**Screening crystals that contain magnesium by maximum zone-centre phonon frequency without LO shift**

Among 8 crystals that contain magnesium, we search for one whose maximum zone-centre phonon frequency without LO shift is 326.64 cm⁻¹ within 10.00 cm⁻¹. The candidates are calculated one by one with PBE, using the unnamed plane-wave code.

For each candidate, the volume per atom from earlier calculations is listed here.

| candidate | structure | volume per atom (Å³) |
|---|---|---|
| BaMgCd4Sb4 | P2/m | 30.4 |
| MgS2 | R-3m | 21.0 |
| Mg2TeSe | P-6m2 | 23.8 |
| Mg2PbP2 | P-4m2 | 22.3 |
| MgZn2Se3 | P3m1 | 24.7 |
| MgSe | P6_3mc | 26.9 |
| MgAlInO4 | R3m | 11.5 |
| MgSnPb4Te6 | P-3m1 | 33.5 |

In crystals that contain magnesium, as earlier results show, the maximum zone-centre phonon frequency without LO shift mostly decreases as the volume per atom becomes larger. This served as our guide in the search.

We start with MgS2, which gives 495.17 cm⁻¹. To bring the value down, we take MgSe, which has a larger volume per atom (26.9 Å³). This gives 324.23 cm⁻¹. This is within the tolerance of the target value, so this crystal is the one we wanted and no further candidates need to be checked.